# Selection by work function among films that contain cobalt

Among 10 films that contain cobalt, one with a work function of 5.101 eV, within 0.050 eV, is sought. Candidates are calculated one at a time with LDA in CP2K.

The mean nearest-neighbour distance of each candidate is known from earlier calculations:

```
candidate        crystal structure                     film  mean nearest-neighbour distance (Å)
Al5Co2(110)                      –  10 Å, Co at the surface                                 2.37
CoNi2Si6(100)                 Immm                    7.5 Å                                 2.28
Co2Sn3Bi(101)                    –   8 Å, Bi at the surface                                 2.58
Co3Ni2Si10(100)               C2/m                   10.9 Å                                 2.25
La2Al6CoCu(100)                  –   8 Å, Co at the surface                                 2.53
Co2MoB4(100)                  Immm                    7.6 Å                                 1.89
La2GaCo2Si(100)                  –   8 Å, Ga at the surface                                 2.44
CoB(001)                      Pnma                    5.8 Å                                 1.87
CoSi(001)                    P2_13                    8.8 Å                                 2.27
CoSn2(101)                       –   8 Å, Sn at the surface                                 2.56
```

In earlier results for films that contain cobalt, the work function is mostly smaller where the mean nearest-neighbour distance is larger. Candidates are chosen accordingly.

1. For Al5Co2(110), the first candidate, the work function is 4.647 eV.
2. Too low, hence a smaller mean nearest-neighbour distance. Co3Ni2Si10(100), at 2.25 Å, gives 5.071 eV.

The result is within the tolerance, and this crystal is the one sought.